We vary the biaxial strain in the (100) plane for MgZn3Cd2O6 (Cm). The goal is a mean nearest-neighbour distance of 2.0262 Å, within 0.0009 Å. The calculations use r2SCAN in VASP. Settings in between cannot be run. The allowed settings are 0, +1.2, +2.4 and +3.6 %.

A first run at 0 % gives 2.0087 Å. The result so far is too low. We know that stretching a crystal usually moves its atoms apart. So the next run uses +1.2 %. It gives 2.0144 Å. Draw a straight line through the last two results. It meets the target near +3.7 %. The closest setting we can use is +3.6 %, which gives 2.0263 Å. The result agrees with 2.0262 Å within the tolerance. The search ends after three runs.